For ZrO2 (Pca2_1), we look for the strain along [100] under uniaxial stress at which the uniaxial stress equals -7.379 GPa within a tolerance of 0.700 GPa. The answer is found by running r2SCAN calculations in VASP at several settings. Calculations in this data set can be run only at -2.4, -1.2, +1.2 and +2.4 %, and no intermediate settings are available.

A first calculation at -1.2 % returns -3.739 GPa. The result up to here was too high. Given that more stretching needs more tensile stress, the appropriate next setting was -2.4 %, and it gave -7.715 GPa. This is within the tolerance of the target, so the search ended here after two runs. An interpolation between the runs places the setting for exactly -7.379 GPa at about -2.30 %.